**Finding the biaxial strain in the (001) plane that gives Mg2C3 (Pnnm) a target band gap**

For Mg2C3 (Pnnm), we search for the biaxial strain in the (001) plane that gives a band gap of 1.460 eV within 0.020 eV, using PBEsol in VASP. A run is possible at -2, -1, 0, +1 and +2 %, and at no setting in between or beyond.

Starting at 0 %, the calculation gives 1.563 eV. That is too high, and one run does not show which way to go, so a second run follows at -1 %. It gives 1.677 eV. The last two runs, joined by a straight line, point to about +0.9 %. The closest available setting, +1 %, gives 1.454 eV. This lies within the tolerance, so the search stops.